In this part we want to find the pressure at which the minimum direct gap of GaN (zinc blende) reaches 1.86 eV, within 0.01 eV. To answer this we ran calculations with PBEsol in VASP. The calculations could be done at 0, 2, 4, 6 and 8 GPa only.

We started at 0 GPa and got 1.73 eV. The value from the first run, at the extreme setting, was too low. With only one direction left to go, we moved on to 4 GPa. This run gave 1.86 eV. That lies within the tolerance of the target, so no more runs are needed.